The goal is to find, among 14 crystals of space group Pm-3n, a crystal whose lattice parameter a is 4.54 Å to within 0.03 Å. The lattice parameter a was computed with PBEsol in VASP, candidate by candidate.

Here are the candidates with their known mean atomic mass:

| candidate | mean atomic mass (u) |
|---|---|
| V3Pb | 90.01 |
| Nb3Ge | 87.84 |
| TcW3 | 162.13 |
| Nb3In | 98.38 |
| OsRe3 | 187.22 |
| V3Ir | 86.26 |
| Nb3Ir | 117.73 |
| Mn3Si | 48.22 |
| Cr3Si | 46.02 |
| Nb3Co | 84.41 |
| AlRu3 | 82.55 |
| Cr3Ga | 56.43 |
| Nb3Al | 76.43 |
| Nb3Sn | 99.36 |

Looking at earlier results for crystals of space group Pm-3n, those with a higher mean atomic mass tend to have a larger lattice parameter a. I used that to pick candidates. First up: OsRe3, with a lattice parameter a of 4.89 Å. That's too high, so next is a crystal with a lower mean atomic mass: Nb3Ir, at 117.73 u. It gives 5.11 Å. Nb3Ir went in the opposite direction to what the mean atomic mass suggested, so the mean atomic mass is only a rough guide. Since the result is above the target, I picked a crystal with a lower mean atomic mass, Cr3Si with 46.02 u, and got 4.46 Å. Drawing a straight line through the previous two points, the target should be near a mean atomic mass of 54.85 u. The nearest remaining candidate is Cr3Ga, at 56.43 u, which gives 4.53 Å. This one meets the target of 4.54 Å, so the search ends here after four runs.